Among 11 crystals of space group Cmmm that contain chlorine, one is sought whose band gap is 2.7 eV, within 0.1 eV. Each candidate is calculated in turn, using HSE06@PBE in GPAW. Before these calculations, the structures were relaxed with PBE. The mean atomic mass is already known for all candidates. It is given in the table below.

| candidate | mean atomic mass (u) |
|---|---|
| CsPbCl2F | 86.00 |
| In4Br3Cl | 91.81 |
| Ba2Cl2O | 72.31 |
| Tl4Br3Cl | 136.59 |
| K4NaAgCl6 | 41.66 |
| Li4BrCl3 | 26.75 |
| Cs2CdPbBr3Cl3 | 93.15 |
| K4Br3Cl | 53.94 |
| Cs3RbCl4 | 78.25 |
| Cs4Br3Cl | 100.85 |
| MgZnCl4 | 38.58 |

For crystals of space group Cmmm that contain chlorine, a higher mean atomic mass mostly goes with a smaller band gap. The search uses this as a guide.

The first calculation is for K4Br3Cl. Its band gap is 5.1 eV.

This lies above the target. A crystal with a higher mean atomic mass is tried next: Cs4Br3Cl, at 100.85 u. The result is 5.4 eV.

Against the rule of thumb, Cs4Br3Cl moved the result away from the target. So the mean atomic mass is only a rough guide. The search goes on. We are above the target and therefore move to a higher mean atomic mass. For Tl4Br3Cl, at 136.59 u, we find 2.6 eV.

This crystal is the one sought. The search took three runs.